### Search for a given ionisation energy among films with (001) faces

The target is an ionisation energy of 3.71 eV, within 0.20 eV, among 11 films with (001) faces. Each candidate is calculated in turn with HSE06@PBE, using GPAW. Relaxed structures served as input, obtained beforehand with r2SCAN. Earlier calculations give the band gap of each candidate, as listed below.

```
candidate,crystal structure,film,band gap (eV)
Cs2Se(001),Pnma,21.4 Å,2.37
KNaTe(001),Pnma,4.6 Å,2.48
Si3Sn(001),Cmcm,"6.0 Å, H-capped",2.07
Li9Bi2Sb(001),Immm,7.0 Å,1.03
PbF2(001),Pnma,7.6 Å,5.71
CsI3(001),Pnma,10.1 Å,2.76
Cs3HF2(001),Immm,19.2 Å,3.00
Si(001),diamond,"5.4 Å, H-capped",2.73
MgO(001),–,"8 Å, Mg at the surface",5.16
PbTe(001),rock salt,9.7 Å,1.23
BaWO4(001),I4_1/a,9.4 Å,6.33
```

The choice is guided by earlier results for films with (001) faces: those with a larger band gap mostly have a higher ionisation energy.

1. For Cs2Se(001), the first candidate, the calculation gives 3.45 eV.
2. With the result too low, Si(001) is chosen for its larger band gap of 2.73 eV. It returns 5.78 eV.
3. From a linear estimate the target lies near a band gap of 2.41 eV. Among the candidates left, KNaTe(001) at 2.48 eV is closest. It returns 3.67 eV.

This crystal matches the target of 3.71 eV and is the one that was looked for. The search ends after three runs.